# Finding the strain along [001] under uniaxial stress that gives Ga3Sb2As (I-4m2) a chosen uniaxial stress

My aim was to find the strain along [001] under uniaxial stress for which the uniaxial stress of Ga3Sb2As (I-4m2) comes to -0.8 GPa with an accuracy of 0.1 GPa. I did this with MACE-MPA-0+D3(BJ) in MACE. My calculations are limited to the settings -2.4, -1.2, +1.2 and +2.4 %.

At +2.4 %, where I began, the value came out as 1.1 GPa. The value so far was too high. Since more stretching needs more tensile stress, I moved to +1.2 %, which gave 0.5 GPa.

Using the last two runs for a linear estimate, I expected the target at roughly -1.4 %. At -1.2 %, the closest setting I had, the result was -0.5 GPa. A linear estimate from the last two runs put the target at about -1.9 %. I could not use that value exactly, so I ran -2.4 % instead and obtained -1.0 GPa. My search ended without a suitable setting. The target of -0.8 GPa falls between the results of -2.4 % and -1.2 %, and since these are neighbours, there is nothing in between to try. The closest result is -1.0 GPa, for -2.4 %. Interpolating linearly, I would expect the target at about -1.9 %.